The question here is which isotropic strain gives BN (zinc blende) a volume per atom of 6.08 Å³, to within 0.03 Å³. Calculations with r2SCAN, run in the unnamed code, are used to answer it. Calculations are available only at the following settings: 0, +0.5, +1, +1.5, +2, +2.5 and +3 %.

A first calculation at +1.5 % returns 6.15 Å³. The present result is too high, and a stretched lattice has more volume per atom. This points to 0 % as the next setting. There the value comes out at 5.88 Å³. From the last two results a linear estimate of +1.11 % follows. The nearest available setting to this is +1 %, which gives 6.06 Å³. This value satisfies the tolerance, so the protocol stops at this point.